## Progress on adjusting biaxial strain in the (11-20) plane to bring the maximum zone-centre phonon frequency without LO shift of SiC (wurtzite) to a target value

For SiC (wurtzite), the task is to tune the biaxial strain in the (11-20) plane until the maximum zone-centre phonon frequency without LO shift is 806 cm⁻¹, within 3 cm⁻¹. Each setting is calculated with r2SCAN in the unnamed code. The calculations can be done at 0, +0.8, +1.6 and +2.4 % and at no other settings.

A first run at 0 % yields 847 cm⁻¹. The first run already used the setting at the end of the range, and its value came out too high. Only settings on one side remain, so the next run used +1.6 %, which gave 814 cm⁻¹.

Since the last step did not go far enough, the next setting is +2.4 %, further in the same direction, with a result of 799 cm⁻¹. The search ends without a match. The target, 806 cm⁻¹, falls between the results for the neighbouring settings +1.6 % and +2.4 %, and both lie outside the tolerance. We report +2.4 %, with 799 cm⁻¹, as the closest. A linear interpolation suggests the target would be reached at about +2.03 %.